The question is which biaxial strain in the (10-10) plane gives Ti4W5 (P-3m1) a density of 12.219 g/cm³, within 0.030 g/cm³. It is answered by calculations with EAM, carried out in LAMMPS. Calculations are available only at the following settings: -2, -1, 0, +1 and +2 %.

At 0 %, the first run yields 12.358 g/cm³. As the result to date is too high, and because stretching a crystal usually lowers its density, the search moves to +2 %. This gives 12.072 g/cm³. On a straight line through the two latest runs, the target falls at about +1.0 %. At +1 %, the nearest setting, the value is 12.213 g/cm³. That is close enough to 12.219 g/cm³, and no further runs are made. In total three runs were needed.